This workflow searches for the strain along [100] under uniaxial stress that brings the maximum zone-centre phonon frequency without LO shift of TiAl2 (Cmmm) to 376 cm⁻¹ (tolerance 1 cm⁻¹). Each run is an MEAM calculation in LAMMPS 22 Jul 2025. No intermediate settings are available, as runs are limited to -2.4, -1.2, 0, +1.2 and +2.4 %.

The search begins with a run at +1.2 %. The result is 373 cm⁻¹. Too low. A single run cannot indicate the direction of change, so we try 0 % next, which gives 376 cm⁻¹. As this falls within the tolerance, the search is complete after two runs.